I looked for the biaxial strain in the (001) plane at which V2AlO4 (I4_1/amd) has a mean nearest-neighbour distance of 1.8831 Å, within 0.0007 Å. The runs used SevenNet-l3i5 in SevenNet. The calculations can only be done at -1.5, -1, -0.5 and 0 %, so those are the values to pick from.

First I tried -0.5 %. The result was 1.8888 Å.

The value is too high. From physics, stretching a crystal usually moves its atoms apart. So the next run uses -1 %. The result is 1.8851 Å.

A straight line through the last two runs reaches the target at about -1.27 %. The nearest available setting is -1.5 %. It gave 1.8815 Å.

Between -1.5 % and -1 % there is no other setting. The target of 1.8831 Å is between their results, yet neither is within the tolerance. So I stop here. The closest is -1.5 %, at 1.8815 Å. Interpolating gives about -1.28 %.